A target shear modulus among crystals that contain zinc

Which of 9 crystals that contain zinc has a shear modulus of 45.50 GPa, within 1.00 GPa? The shear modulus is calculated with PBE+D3 in CP2K for one candidate at a time.

For each candidate, earlier calculations give the mean nearest-neighbour distance shown in the table.

| candidate | mean nearest-neighbour distance (Å) |
|---|---|
| ZnCdTe2 (P3m1) | 2.714 |
| ZnSnBr6 (R3) | 2.647 |
| ZnHg2Te3 (I-4m2) | 2.759 |
| ZnSnSeC (I2_12_12_1) | 2.228 |
| ZnGeN2 (R3m) | 1.891 |
| Li3Zn (Fm-3m) | 2.743 |
| Cs2CaZnBr6 (Fm-3m) | 2.934 |
| Zn3Bi2S2Cl8 (C2/m) | 2.562 |
| ZnIn2S4 (I-4) | 2.395 |

Among crystals that contain zinc, a larger mean nearest-neighbour distance has mostly gone with a lower shear modulus in earlier results, and this guides the search. To begin with, Zn3Bi2S2Cl8 is calculated and yields 13.84 GPa. The value falls short, so the choice falls on a smaller mean nearest-neighbour distance: ZnSnSeC (2.228 Å) yields 37.06 GPa. With the result below the target, ZnGeN2 is chosen for its smaller mean nearest-neighbour distance of 1.891 Å. It gives 71.79 GPa. No crystal was found. According to the guiding rule and the values computed so far, the wanted structure should have a mean nearest-neighbour distance between 1.891 Å and 2.228 Å, but no untried candidate has a value in that range. The closest result was the 37.06 GPa obtained for ZnSnSeC.